Aim of this series: the strain along [0001] under uniaxial stress giving NbSiC2 (P3m1) a uniaxial stress of 8.824 GPa within 0.900 GPa, found from runs with PET-MAD-S 1.6 in UPET 0.3.1. Runs were possible only at -2.4, -1.2, +1.2 and +2.4 %.

First run at +1.2 %: 4.117 GPa.

The value so far was too low. Since more stretching needs more tensile stress, the next run used +2.4 %, on the side this pointed to, and gave 8.352 GPa.

That met the target within the tolerance. The search was closed after two runs.